### Finding the biaxial strain in the (001) plane that gives La2Ga5In5Ni (I-4m2) a chosen volume per atom

The question now is at which biaxial strain in the (001) plane the volume per atom of La2Ga5In5Ni (I-4m2) reaches 23.490 Å³, to within 0.030 Å³. I answer it with SevenNet-0 calculations in SevenNet. Runs are possible at -1.6, -0.8, 0, +0.8 and +1.6 %, and at no other settings.

To start, I take 0 % and get 23.792 Å³. So far the result is too high, and I know that stretching a crystal usually gives it more volume. That points me to −0.8 %. It gives 23.635 Å³.

A straight line through the last two runs reaches the target at about −1.54 %. The nearest setting available is −1.6 %, which gives 23.495 Å³. That is within the tolerance, so I stop here.